The question was which of these 12 crystals of space group P4/nmm has a density of 2.9 g/cm³, give or take 0.2 g/cm³. I ran the candidates one by one with r2SCAN in VASP.

The mean atomic mass is already known for every candidate. Here it is:

| candidate | mean atomic mass (u) |
|---|---|
| InBi | 162 |
| SiC | 20 |
| LaRuAsO | 83 |
| NaGeSe | 58 |
| As2S | 61 |
| SrHI | 72 |
| TaCN | 69 |
| LaAuSb2 | 145 |
| PbO | 112 |
| CaHI | 56 |
| KScSe2 | 60 |
| KSr | 63 |

I chose by mean atomic mass. In earlier results for crystals of space group P4/nmm, crystals with a higher mean atomic mass mostly have a higher density. The first candidate was NaGeSe. Its density came out at 4.4 g/cm³. That is too high, so I picked a crystal with a lower mean atomic mass: SiC, at 20 u. It gave 2.9 g/cm³. SiC hits the target at 2.9 g/cm³, after two runs.